Finding the biaxial strain in the (0001) plane that gives AlBN2 (P3m1) a chosen maximum zone-centre phonon frequency without LO shift

Our question is at what biaxial strain in the (0001) plane the maximum zone-centre phonon frequency without LO shift of AlBN2 (P3m1) reaches 1004.14 cm⁻¹, allowing a tolerance of 0.50 cm⁻¹. To answer it, we run calculations with PBE in Quantum ESPRESSO 7.5. Only -3.6, -2.4, -1.2 and 0 % are available as settings for the runs, and any answer must be chosen from among them.

We begin with a first run at -1.2 %, which gives 1006.02 cm⁻¹. That lies above the target, and one run alone cannot tell us the direction. A second run at -3.6 % gives 1014.03 cm⁻¹. The direction of the last step was wrong, so we switch to the other side with a run at 0 %. This yields 1003.98 cm⁻¹. The result lies within the tolerance, which means the search is finished. Reaching 1004.14 cm⁻¹ took three runs. Interpolating between the calculated points, we estimate that the value would be exactly 1004.14 cm⁻¹ at roughly -0.09 %.